We search for the pressure at which the density of NiPtSi (half-Heusler) equals 11.240 g/cm³ within 0.030 g/cm³, using PBEsol in VASP. Runs can only be done at 0, 2.5, 5 and 10 GPa. Nothing in between is available.

Starting at 2.5 GPa, the calculation returns 11.115 g/cm³. The value so far is too low. Since pressure raises the density, the next run moves to 10 GPa, which gives 11.491 g/cm³.

A straight line through the two latest runs crosses the target at about 5.0 GPa. The run at 5 GPa, nearest to this, gives 11.246 g/cm³. The target of 11.240 g/cm³ is met within the tolerance, and the search finishes after three runs.